Looking through point defects in crystals that contain platinum for a set value of change in volume per atom

Using r2SCAN+D3(BJ) in VASP 6.6.1, we go through 13 point defects in crystals that contain platinum one at a time, looking for a change in volume per atom of -1.134 % within 0.200 %. Earlier calculations give us the distance to the site's neighbours of every candidate, listed below.

```
candidate,crystal structure,defect,mean distance to neighbours (Å)
TiPt3Se7S,Pm,14.3% Br,2.749
Pt4Te3Se5,P3m1,6.67% Bi,2.737
Pt3SnSe6S2,P3m1,4.17% Cl,2.561
ZrPtTeSe3,P3m1,"S-doped, cell of 24 atoms",2.403
PtTeSe,C2/m,25% In,2.728
Pt4Te3Se3S2,P3m1,16.7% Cl,2.656
ZrTiPt2Te8,P2/m,6.25% Bi,2.773
PtSnS4,C2/m,"As-doped, cell of 36 atoms",2.541
HfPtSe4,P-3m1,"La-doped, cell of 24 atoms",2.907
Pt3TeSe5,P3m1,"Bi-doped, cell of 36 atoms",2.820
PtSn2S6,C2/m,"Br-doped, cell of 27 atoms",2.800
Pt2SnSe6,P-3m1,"P-doped, cell of 36 atoms",2.393
PtSnSe3S,P3m1,"Br-doped, cell of 24 atoms",2.879
```

The choice is guided by earlier results for point defects in crystals that contain platinum, in which those with a larger distance to the site's neighbours mostly have a larger change in volume per atom. First up is Br-doped PtSnSe3S, with a change in volume per atom of 2.889 %. Since the result is above the target, we pick Pt3SnSe6S2 with 4.17% Cl, with a smaller distance to the site's neighbours of 2.561 Å. Result: 0.368 %. Too high, so we move to a smaller distance to the site's neighbours and try S-doped ZrPtTeSe3 (2.403 Å), which gives -1.841 %. That is too low, so next we take a crystal with a larger distance to the site's neighbours: As-doped PtSnS4, whose distance to the site's neighbours is 2.541 Å. It gives -0.913 %. Let's close this search. Our rule and the runs so far tell us the right crystal should sit between 2.403 Å and 2.541 Å in distance to the site's neighbours. There is no remaining candidate in that interval. Of everything we computed, As-doped PtSnS4 came closest, with -0.913 %.